Calculations with VASP at the PBEsol level are used to find the pressure at which SnSb (P6/mmm) has a Fermi velocity of 14.264 ×10⁵ m/s ± 0.030 ×10⁵ m/s. No runs are provided outside the set 0, 1.5, 3 and 6 GPa.

The search starts at 0 GPa, which gives 13.632 ×10⁵ m/s.

The search started at an end of the setting range. That run gave a value below the target, so the remaining candidates all lie on one side of it. 3 GPa is next and gives 13.954 ×10⁵ m/s.

A straight line through the last two runs reaches the target at about 5.9 GPa. The nearest available setting is 6 GPa, which gives 14.259 ×10⁵ m/s.

That lies within the tolerance, so no further runs are made.

Table of runs, in the order performed:

```
pressure (GPa)	mean Fermi velocity (×10⁵ m/s)
0	13.632
3	13.954
6	14.259
```